Which of the 12 crystals of space group P-6m2 has a maximum zone-centre phonon frequency without LO shift within 6.0 cm⁻¹ of 308.1 cm⁻¹? I calculated the candidates in turn with EAM, using LAMMPS 22 Jul 2025.

For each candidate, the mean nearest-neighbour distance from earlier calculations is as follows.

```
candidate  mean nearest-neighbour distance (Å)
Co6NiPt                                   2.50
Co3Ni2Cu3                                 2.34
FeCo2Pd                                   2.53
FeCo2Ni                                   2.51
TaAlW                                     2.66
TiTaCu2                                   2.70
PdPt5                                     2.74
Fe3Pd                                     2.57
Ni6WMo                                    2.52
AgAu2Pt                                   2.82
TaNi6W                                    2.52
FePt9                                     2.68
```

Among crystals of space group P-6m2, a larger mean nearest-neighbour distance has generally gone together with a lower maximum zone-centre phonon frequency without LO shift in earlier results. The selection here is guided accordingly. For the first candidate, TaNi6W, the maximum zone-centre phonon frequency without LO shift comes out as 297.2 cm⁻¹. That is too low, so the next candidate should have a smaller mean nearest-neighbour distance: Co6NiPt, at 2.50 Å. It gave 311.5 cm⁻¹. This crystal is therefore the one that was sought.